The aim is to identify, from 16 crystals that contain titanium, a crystal whose density of states near the Fermi level equals 0.47 states/eV per atom with a tolerance of 0.05 states/eV per atom. Candidates are calculated one after another with PBE in SIESTA 5.4.2. The volume per atom of each candidate, known from earlier calculations, is listed below.

| candidate | volume per atom (Å³) |
|---|---|
| HfTi (R-3m) | 20.1 |
| TiTaGe4 (F222) | 16.5 |
| HfTi2VSi4 (Pmm2) | 15.4 |
| TiAlPtRu (P4mm) | 14.8 |
| TiTa7 (P2/m) | 18.2 |
| TiB (Pnma) | 10.7 |
| ScTi6Nb (P-6m2) | 18.2 |
| HfTi4N5 (Immm) | 10.2 |
| TiInO3 (cubic perovskite) | 12.1 |
| Ti2Ta2CN3 (Pmm2) | 10.4 |
| TiTaCN (P4/mmm) | 10.5 |
| TiP (rock salt) | 15.6 |
| Sr2TiNbO6 (I4/m) | 12.8 |
| Ti6Si2B (P-62m) | 14.7 |
| ScTi6V (P-6m2) | 17.5 |
| TiMo2 (I4/mmm) | 16.0 |

Previous results for crystals that contain titanium reveal a positive correlation: those with a larger volume per atom mostly exhibit a higher density of states near the Fermi level. This informs the order of evaluation. The search starts with TiTaCN, yielding 0.35 states/eV per atom. With the value too low, a larger volume per atom is sought, and TiB (10.7 Å³) is selected. It returns 0.50 states/eV per atom. This crystal therefore meets the criterion of 0.47 states/eV per atom, and the search concludes after two runs.